**Refractive index as a criterion for choosing among crystals that contain iodine**

Calculations with PBEsol in VASP are made, one candidate after another, to find which of 15 crystals that contain iodine reaches a refractive index of 2.26 within 0.03.

Earlier calculations provide the band gap for every candidate. These values are given in the following table.

```
candidate  structure  band gap (eV)
Cs2NaScI6      Fm-3m          2.212
Li4I3Cl        Pm-3m          4.102
KNaI2O8         R-3m          2.170
KICl2           R-3m          2.103
CsNaI2O8        R-3m          2.321
Cs4ICl3        Im-3m          4.448
Na4IBr3        Pm-3m          3.899
CsRbAg4I6       Amm2          2.158
Hg2IF           I4mm          1.777
Cs3NaI4        Pm-3m          3.150
Na4IF3         Pm-3m          4.497
CsI        CsCl type          3.819
Rb4ICl3        Pm-3m          4.318
Li4IN           R-3m          1.632
RbNaI2O8        R-3m          2.233
```

Among crystals that contain iodine, a larger band gap has generally gone together with a lower refractive index in earlier results, and the search makes use of this.

The first calculation concerns CsNaI2O8, and the result is 1.67. This is too low, so a crystal with a smaller band gap is taken next: Li4IN, whose band gap is 1.632 eV. It gives 2.25. The search thus ends with this crystal, whose value matches the target of 2.26 within the tolerance.